**Determination of the biaxial strain in the (001) plane that yields a prescribed mean nearest-neighbour distance in CoPt3O6 (Cmmm)**

The biaxial strain in the (001) plane at which the mean nearest-neighbour distance of CoPt3O6 (Cmmm) reaches 1.9870 Å, within 0.0004 Å, is sought here by calculations with LDA in SIESTA. The settings considered here are restricted to -1.5, -1, -0.5 and 0 %.

The search is begun at 0 %, where 1.9922 Å is found. It is known that stretching a crystal usually moves its atoms apart. With the current value too high, the calculation was therefore repeated at −0.5 %, which yielded 1.9895 Å. A straight line through the last two runs reaches the target at about −0.96 %. The nearest available setting, −1 %, gives 1.9868 Å. The target is thus reached within the tolerance, and the search was completed after three runs.

A complete list of the runs, arranged chronologically, is given in the following table.

| strain (%) | mean nearest-neighbour distance (Å) |
|---|---|
| 0 | 1.9922 |
| −0.5 | 1.9895 |
| −1 | 1.9868 |